Target maximum zone-centre phonon frequency without LO shift for Cu2AuPd6Sn3 (Pmmm): a scan over biaxial strain in the (010) plane

This search looks for the biaxial strain in the (010) plane that brings the maximum zone-centre phonon frequency without LO shift of Cu2AuPd6Sn3 (Pmmm) to 202.49 cm⁻¹. A deviation of up to 0.60 cm⁻¹ is accepted. All runs use r2SCAN in the unnamed code. The set of possible settings was limited to -2.25, -1.5, -0.75 and 0 %.

The first run, at 0 %, gives 195.43 cm⁻¹.

Since the first setting lies at one end of the range, a result that is too low leaves only one side open. The search moves to -0.75 %. This run gives 198.87 cm⁻¹.

A straight line through the last two runs reaches the target at about -1.54 %. The nearest available setting is -1.5 %. It gives 202.79 cm⁻¹.

The result falls within the tolerance. In total, the search took three runs.